Our question is simple to state: what thickness of a film with (010) faces brings the mean nearest-neighbour distance of YGaIn2N4 (Cm) to 2.0473 Å, to within 0.0040 Å? Calculations with PBE in the unnamed plane-wave code will tell us. Runs are available at 3.6, 5.4, 7.1 and 8.9 Å and at no other settings.

The first run, at 3.6 Å, gives 1.9709 Å. The value from the first run, made at the end of the range, is too low. The remaining settings all lie on one side, so 5.4 Å comes next. It yields 2.0300 Å. The last step went the right way but not far enough, so we go further, to 7.1 Å. This gives 2.0305 Å. Since the last step helped but fell short, the next run is at 8.9 Å, further along. It gives 2.0466 Å. With 2.0466 Å at 8.9 Å, the target is met, and the search is done after four runs.